## Screening films that contain cobalt for a target density of states near the Fermi level

Which of 10 films that contain cobalt reaches a density of states near the Fermi level of 0.365 states/eV per atom, within 0.030 states/eV per atom? Candidates are calculated one after another with LDA in the unnamed code. The table lists the mean nearest-neighbour distance of every candidate, taken from earlier calculations.

| candidate | crystal structure | film | mean nearest-neighbour distance (Å) |
|---|---|---|---|
| Co2NiPt3(11-20) | – | 8 Å, Ni at the surface | 2.51 |
| CoRe2Mo(10-10) | – | 9 Å, Mo at the surface | 2.58 |
| Co2MoB4(001) | Immm | 18.5 Å | 1.91 |
| Al2CoCu(010) | Cmmm | 5.6 Å | 2.36 |
| LaCo2Ge(11-20) | R-3m | 6.1 Å | 2.35 |
| CoPt(11-20) | R-3m | 9.3 Å | 2.49 |
| Co2Ni2Pd(110) | I4mm | 7.1 Å | 2.36 |
| FeCo2Pt(010) | C2/m | 3.9 Å | 2.35 |
| TiCoNiSi6(100) | I4mm | 5.4 Å | 2.31 |
| Ti2CoCu(010) | P2_1/m | 6.0 Å | 2.28 |

Earlier results for films that contain cobalt mostly pair a larger mean nearest-neighbour distance with a higher density of states near the Fermi level. The next candidate is chosen on that basis.

Candidate one, LaCo2Ge(11-20), yields 0.821 states/eV per atom. The value is too high. Ti2CoCu(010), whose mean nearest-neighbour distance is smaller at 2.28 Å, gives 0.861 states/eV per atom. The result for Ti2CoCu(010) moved away from the target, against the rule of thumb. Mean nearest-neighbour distance is not the only factor. Co2MoB4(001) follows, chosen for its smaller mean nearest-neighbour distance of 1.91 Å. Result: 0.346 states/eV per atom. With this result inside the tolerance, this crystal is the answer. The search ends.